Among 9 crystals of space group C2, which reaches an effective electron mass of 0.552 mₑ to within 0.020 mₑ? Calculations with GPAW at the PBE level, one crystal at a time, decide it. From earlier calculations, the candidates have the following band gaps:

| candidate | band gap (eV) |
|---|---|
| Mg2SiSnAs4 | 0.838 |
| Al2Cu2TeSe3 | 0.803 |
| Al2Ag2TeSe3 | 1.030 |
| Al2Au2TeSe3 | 0.910 |
| GaAgSeS | 0.496 |
| LaTa2AlO8 | 3.466 |
| Al2Cu2Se3S | 1.018 |
| Si3CO8 | 5.814 |
| Ge2CO6 | 3.358 |

Earlier results for crystals of space group C2 show that those with a larger band gap mostly have a larger effective electron mass, which guides the choice.

For LaTa2AlO8, the first candidate, the result is 0.950 mₑ.

Since the value is too high, we pick Al2Ag2TeSe3 with its smaller band gap (1.030 eV) and obtain 0.119 mₑ.

Below the target, hence Ge2CO6 next, whose band gap of 3.358 eV is larger. Result: 0.542 mₑ.

That is within tolerance. This crystal is the one looked for, and the search ends.